The question here is at which strain along [010] under uniaxial stress the uniaxial stress of Na3MnPCO7 (P2_1/m) reaches −0.99 GPa, within 0.10 GPa. Calculations with MACE-MPA-0 in MACE answer it. Keep in mind that we can only run the calculations at -1.6, -0.8, +0.8 and +1.6 %, so the answer has to be one of those settings.

At +1.6 %, the starting point, the result is 1.14 GPa. The current result is too high, and more stretching needs more tensile stress. Putting those two together, the next setting to try was +0.8 %. It gave 0.59 GPa. A straight line through the last two runs reaches the target at about −1.50 %. The nearest setting available is −1.6 %, which gives −1.31 GPa. Between −1.6 % and +0.8 % lies the target, and −0.8 % lies between them as well. At −0.8 % the value is −0.63 GPa. The search ends without a match. The target of −0.99 GPa falls between the results for the neighbouring settings −1.6 % and −0.8 %, and both miss it by more than the tolerance. −1.6 % comes closest, with −1.31 GPa. Interpolating linearly, the target would be reached at roughly −1.22 %.